# A search among crystals that contain oxygen for a chosen refractive index at 589 nm with excitons

My question here is which of 12 crystals that contain oxygen reaches a refractive index at 589 nm with excitons of 2.045, with a tolerance of 0.020. I answered it by calculating candidates one after another with HSE06+BSE in VASP. I did not relax the structures with the method used for the properties but beforehand, with HSE06. To guide the search, I use the mean atomic mass, which is known for all candidates and given below.

| candidate | structure | mean atomic mass (u) |
|---|---|---|
| Al2O3 | R-3c | 20 |
| Ba2ZrTiO6 | P4mm | 51 |
| Sr2ZrHfO6 | I4/m | 54 |
| TiSiO4 | P2_1 | 23 |
| GaAsO3 | R3m | 39 |
| K2CO3 | P6_3/mcm | 23 |
| CaSi2O5 | C2/c | 22 |
| YTaO4 | P2/c | 56 |
| ZnGeO3 | R3c | 37 |
| Li6PClO5 | F-43m | 14 |
| Ba3Zr2HfO9 | P-3m1 | 61 |
| KGaO2 | R-3m | 35 |

To choose among the candidates, I rely on a trend seen in earlier results for crystals that contain oxygen: where the mean atomic mass is higher, the refractive index at 589 nm with excitons is mostly higher as well.

The first candidate is CaSi2O5, with a refractive index at 589 nm with excitons of 1.762.

The result is below the target. Moving to a higher mean atomic mass, I took ZnGeO3, at 37 u, which gives 2.038.

This crystal is the one sought, and two runs were enough to find it.